Which of the crystals of space group R-3c has the band gap we want

The goal: among 17 crystals of space group R-3c, find a band gap of 3.21 eV. Within 0.20 eV is fine. The band gap comes from PBE, run in Quantum ESPRESSO, candidate by candidate.

Here is what earlier calculations give for the formation energy of each candidate.

```
candidate	formation energy (eV/atom)
LaGaO3	-2.65
Ba4HfO6	-2.85
Lu2O3	-3.65
LuScS3	-1.74
LiNbO3	-2.56
Ni3C	0.01
NaNO3	-0.92
Na3CuO2	-1.08
TaAgO3	-1.98
Sr4HfO6	-2.96
LuScSe3	-1.51
LuScO3	-3.38
TiBO3	-2.58
LuCrO3	-2.79
Ca4HfO6	-3.03
GaBO3	-2.10
LuAlO3	-3.29
```

In crystals of space group R-3c, earlier results link the two the other way round. A higher formation energy mostly means a smaller band gap. We let that steer the choice.

The first run is LiNbO3, and it gives 2.50 eV. Below target. Next is Sr4HfO6, whose formation energy is lower, at -2.96 eV/atom. We get 3.79 eV. A linear estimate from the last two results says: formation energy near -2.78 eV/atom. The nearest candidate left is LuCrO3, with -2.79 eV/atom. Result: 1.74 eV. That's below the target. We go for a lower formation energy: Ba4HfO6, with -2.85 eV/atom. Result: 3.18 eV. That is close enough to 3.21 eV. We are done after four runs.